Search over pressure for a chosen density of CoSe (NiAs type)

At which pressure does the density of CoSe (NiAs type) come to 8.129 g/cm³, within 0.020 g/cm³? The search answers this with PBE calculations in GPAW 26.7.0. Calculations are available only at 0, 1.5, 3 and 6 GPa.

The starting point is 3 GPa. There the value is 7.965 g/cm³.

A result that is too low calls for a change of setting. The change is chosen because pressure raises the density. 6 GPa is taken next. It yields 8.120 g/cm³.

The target of 8.129 g/cm³ is reached within the tolerance. The search ends after two runs.